Here 11 films that contain calcium are screened for an electron affinity of 2.0 eV, with a tolerance of 0.1 eV, by calculating one candidate after the other with HSE06 in VASP. The geometries used here come from an earlier relaxation with PBEsol.

Here are the values of band gap for the candidates, all from earlier calculations:

| candidate | crystal structure | film | band gap (eV) |
|---|---|---|---|
| SrCaPBr(110) | P4/mmm | 6.1 Å | 1.731 |
| CaAgSb(010) | Pnma | 4.6 Å | 1.003 |
| Ca4P2O(100) | I4/mmm | 11.1 Å | 0.673 |
| SrCaAl4Si4(11-20) | – | 8 Å, Sr at the surface | 0.704 |
| CaO(001) | – | 14 Å, Ca at the surface | 3.971 |
| CaMgSi(001) | Pnma | 4.1 Å | 0.759 |
| CaCd2As2(11-20) | P-3m1 | 6.6 Å | 0.826 |
| Rb2CaH3Cl(001) | – | 15 Å, Cl at the surface | 4.767 |
| K3Ca3Se2C3O7F3(11-20) | – | 8 Å, Se at the surface | 3.735 |
| CaCdAsBr(11-20) | P-6m2 | 4.8 Å | 2.744 |
| CaCdTe2(110) | – | 9 Å, Cd at the surface | 0.830 |

Earlier results for films that contain calcium show that those with a larger band gap mostly have a smaller electron affinity, which helps guide the choice of the next candidate. The search begins with CaAgSb(010), for which the electron affinity is 3.1 eV. The result is too high, so a crystal whose band gap is larger comes next. That is CaCdAsBr(11-20) (2.744 eV), which gives 2.6 eV. That is too high, so the next candidate should have a band gap that is larger: K3Ca3Se2C3O7F3(11-20), with 3.735 eV. It gives 2.0 eV. This is the one we were after, which ends the search after three runs.